Among 11 crystals with the fluorite structure that contain hydrogen, we want the one that reaches a minimum optical phonon frequency of 1115.1 cm⁻¹, within 20.0 cm⁻¹. We compute the minimum optical phonon frequency with PBEsol in VASP, one crystal after another.

The table below collects the mean nearest-neighbour distance of each candidate, as earlier calculations give it.

```
candidate  mean nearest-neighbour distance (Å)
NbH2                                      1.95
SmH2                                      2.36
TiH2                                      1.89
ErH2                                      2.23
ScH2                                      2.05
LuH2                                      2.15
AcH2                                      2.53
BaH2                                      2.72
CrH2                                      1.75
SrH2                                      2.51
CaH2                                      2.32
```

If we look at earlier results for crystals with the fluorite structure that contain hydrogen, a larger mean nearest-neighbour distance mostly comes with a lower minimum optical phonon frequency. We choose the next candidate with that in mind.

We try ScH2 first and find 1024.2 cm⁻¹.

Since we're below the target, we try NbH2, with its smaller mean nearest-neighbour distance of 1.95 Å. It gives 1117.5 cm⁻¹.

That is the one we want, so we stop the search after two runs.